## Finding the pressure that gives NbSi3Ge2C2 (P3m1) a chosen volume per atom

Which pressure gives NbSi3Ge2C2 (P3m1) a volume per atom of 13.758 Å³, within 0.030 Å³? This is found by calculation, with PBEsol in GPAW. The choice is restricted to 0, 2, 4 and 6 GPa.

Starting at 0 GPa, the value comes out at 14.345 Å³.
The value so far is too high. Since pressure lowers the volume per atom, the next setting is 2 GPa, on the side this points to. It gives 14.137 Å³.
On a linear estimate the target lies at about 5.6 GPa. The nearest setting that can be used is 6 GPa. It gives 13.772 Å³.
This lies close enough to the target of 13.758 Å³, and the search stops after three runs.